The question considered here is which share of Ti replaced by V brings the density of states near the Fermi level of Ti2O (CdI2 type) to 0.59 states/eV per atom, to within 0.01 states/eV per atom. It is answered by calculations in SIESTA 5.4.2 with WC. Prior to these calculations, the crystal structures were relaxed with PBE. Runs were possible at 0, 5.56, 12.5 and 25 % only, and the discussion below is confined to these settings.

The search begins at 12.5 %, where the result is 0.50 states/eV per atom.

As the value falls short of the target and the direction of change is not yet known, a second run is carried out at 0 %. It gives 0.43 states/eV per atom.

From the last two runs, a linear estimate gives about 28.6 %. Of the available settings, 25 % lies closest, and it yields 0.59 states/eV per atom.

This is sufficiently close to the target value of 0.59 states/eV per atom, and the search ends here.